Using PBE in VASP, we work through 12 crystals that contain calcium, one at a time, in search of a volume per atom of 28.35 Å³ within 0.70 Å³.

We start from the known mean atomic mass of the candidates, listed below.

```
candidate,mean atomic mass (u)
CsCaF4 (P4/mmm),41.50
BaCaSn4O8 (P-31m),55.73
CaB6 (Pm-3),14.99
Na2Ca2Se3 (R-3m),51.86
Ca3Tc (Cu3Au type),54.31
Ca3Sn2N (P6/mmm),61.94
CaTi3Se4 (P-43m),62.45
CaOs (rock salt),115.15
CaScB2 (P4mm),26.66
Ca3Ta (P6_3/mmc),75.30
CaZr (WC type),65.65
CaRu2O4 (P2/m),43.74
```

For crystals that contain calcium, earlier results link a higher mean atomic mass to a mostly larger volume per atom, and the search relies on this link. We calculate CaTi3Se4 first and obtain 27.48 Å³. The result is too low. A higher mean atomic mass points to CaZr, with 65.65 u, and the calculation gives 28.32 Å³. The calculation for CaZr gives 28.32 Å³, which meets the target. The search takes two runs.